We want to find the biaxial strain in the (001) plane at which the volume per atom of WPO5 (Pnma) comes to 14.24 Å³, to within 0.01 Å³, using PBEsol calculations in VASP 6.6.1. Only the settings -0.5, 0, +0.5 and +1 % are available for runs.

The search begins at -0.5 %, with a result of 14.12 Å³. Our current value was too low. Physics helps here: stretching a crystal usually gives it more volume. That fixes the side of the next setting, 0 %, and the run there gave 14.18 Å³. The last two runs define a straight line that crosses the target at about +0.50 %. At +0.5 %, the closest setting we can use, the result is 14.24 Å³. This lies close enough to the target value of 14.24 Å³, so no further runs are needed.